Among 13 crystals of three elements, the aim is one with a volume per atom of 10.550 Å³, within 0.800 Å³. Candidates are calculated one after another with PBEsol in SIESTA 5.4.2. Below is the mean atomic mass of each candidate, which is already known.

```
candidate                  mean atomic mass (u)
Zr3HfO8 (C222)                               48
ScGa3O6 (R3)                                 35
Pd2AsP3 (P1)                                 63
GaInO3 (R32)                                 47
Cs2CoO2 (I4/mmm)                             71
SrInBi (P6_3/mmc)                           137
Zr3GeO8 (I-42m)                              40
MgHgTe10 (C2/m)                             125
K2GeF6 (P-3m1)                               29
Ge2Se6C (C222)                               70
BaSnO3 (cubic perovskite)                    61
HfNbP2 (P-3m1)                               83
ZrSnO4 (Pmn2_1)                              46
```

Earlier results for crystals of three elements show that those with a higher mean atomic mass mostly have a larger volume per atom. I used this to choose the candidates. For Zr3HfO8, the first candidate, the result is 14.163 Å³. The result is above the target, so I took ScGa3O6, with a lower mean atomic mass of 35 u. It gives 10.326 Å³. This is the crystal in question. The search is finished after two runs.